Which pressure gives MgIn2O4 (spinel) the wanted mean nearest-neighbour distance

For MgIn2O4 (spinel), the pressure is varied until the mean nearest-neighbour distance comes within 0.01 Å of 2.09 Å. All runs use MACE-MPA-0 in MACE. No setting other than 0, 5, 10 and 15 GPa is open for a run.

At 15 GPa, the first result is 2.01 Å. The last result was too low. The choice of the next setting follows from the fact that pressure usually brings the atoms closer together. That setting is 10 GPa. It yields 2.04 Å. The last two points, joined by a straight line, meet the target at about 1.7 GPa. The closest setting on offer is 0 GPa. There the value is 2.09 Å. That is within the allowed distance from 2.09 Å. The search is complete.